The task is to identify which of 12 crystals of four elements reaches a minimum direct gap of 3.503 eV within 0.100 eV. Calculations with r2SCAN+rVV10 in VASP treat one candidate at a time. The crystal structures used in these calculations had previously been relaxed with r2SCAN+D3(BJ).

The following table gives the known mean atomic mass of every candidate.

```
candidate    structure  mean atomic mass (u)
Sc2BiSbTe6          Pm                   119
Ga2In4TeSe5         Cm                    93
K2CdI2F2        P4/mmm                    69
Zr2Sn2SeS7        P3m1                    60
W2Mo2Se5S3          Cm                    88
Al8Te4Se3S        P3m1                    62
SrBiS2F         P4/nmm                    76
ScBiSb2Te6         R3m                   126
CdMoTeO6       P-42_1m                    48
ZrHf2TiSe8          P2                    94
HfPtSe3S          P3m1                   107
BiSb3Te5Se         R3m                   129
```

For crystals of four elements, earlier results indicate that the mean atomic mass and the minimum direct gap mostly move in opposite directions: a higher mean atomic mass tends to accompany a smaller value of minimum direct gap. The choice of candidates follows this.

The search starts with Ga2In4TeSe5, whose minimum direct gap comes out as 0.699 eV. This result is too low, so the next candidate has a lower mean atomic mass: CdMoTeO6, with 48 u. It gives 3.514 eV. This is the crystal that was looked for, and the search ends.